We search 8 crystals that contain silver for a Debye temperature of 170.7 K, within 3.0 K, calculating one candidate at a time with N12 in VASP. Previous calculations supply the volume per atom for all candidates, which the table shows.

\begin{tabular}{lrr}
\hline
candidate & structure & volume per atom (Å³) \\
\hline
Ag2HgSnTe3S & Cc & 31.0 \\
AlAgSiS4 & I-4 & 21.5 \\
Mg2InAgSe4 & I-42m & 26.6 \\
In3AgP2Te2 & P-4m2 & 28.9 \\
CaMgInAgSe4 & I-4 & 28.7 \\
LiGa2AgSe4 & I-4 & 23.8 \\
Ca2InAgSe4 & I-42m & 31.0 \\
AlCd2AgSe4 & I-42m & 26.3 \\
\hline
\end{tabular}

The choice follows a trend seen in earlier results for crystals that contain silver. Those with a larger volume per atom mostly have a lower Debye temperature.

The first candidate is Ca2InAgSe4. It gives 118.7 K.

We need a higher value, so we choose CaMgInAgSe4, with a smaller volume per atom of 28.7 Å³. Its result is 170.6 K.

So this is the crystal we want. The search takes two runs in total.